Using GPAW with PBEsol, we calculate the effective electron mass of 13 crystals that contain palladium one at a time, until one reaches 0.98 mₑ within 0.09 mₑ. From earlier calculations, the minimum direct gap of each candidate is already known. The values are listed below.

| candidate | minimum direct gap (eV) |
|---|---|
| K2PdF6 (Fm-3m) | 2.2 |
| Na2PdF6 (Fm-3m) | 2.0 |
| Li2PdH4 (I4/mmm) | 2.0 |
| K4PdPtC4 (P-3m1) | 1.2 |
| K2PdCl4 (P4/mmm) | 1.5 |
| HfPdSi (half-Heusler) | 1.5 |
| PdAs2 (C2/c) | 0.5 |
| CsRbPdBr5F (Imm2) | 0.7 |
| TiPdGe (half-Heusler) | 1.5 |
| Nb2Pd3Se8 (Pbam) | 0.6 |
| Cs2PdF6 (Fm-3m) | 2.3 |
| CsKPdF6 (F-43m) | 2.3 |
| NaPdPSe4 (I4/mcm) | 1.2 |

For crystals that contain palladium, earlier results suggest a simple trend: the minimum direct gap and the effective electron mass tend to rise together, so a larger minimum direct gap mostly means a larger effective electron mass. We let this trend guide the search. Our starting candidate is PdAs2. Its effective electron mass turns out to be 0.20 mₑ. That lies below the target, so we look for a larger minimum direct gap. The choice is K4PdPtC4, whose minimum direct gap is 1.2 eV, and the result is 0.31 mₑ. The result is below the target. We therefore choose a candidate with a larger minimum direct gap, namely K2PdCl4 at 1.5 eV, and obtain 0.97 mₑ. With this, the target of 0.98 mₑ is met, and the search among the crystals ends.